To find the pressure at which AlP (wurtzite) attains a maximum zone-centre phonon frequency without LO shift of 456.9 cm⁻¹, within 2.0 cm⁻¹, we performed a series of PBEsol calculations with Quantum ESPRESSO 7.5. Since runs are possible only at 0, 2, 4 and 8 GPa, the answer is restricted to these values.

We began at 0 GPa, where the calculation yields 434.0 cm⁻¹.

The opening run used an extreme setting and fell short of the target. This left settings on only one side to test, so 4 GPa was tried next and yielded 456.5 cm⁻¹.

This value lies within the tolerance, so the search was complete after two runs.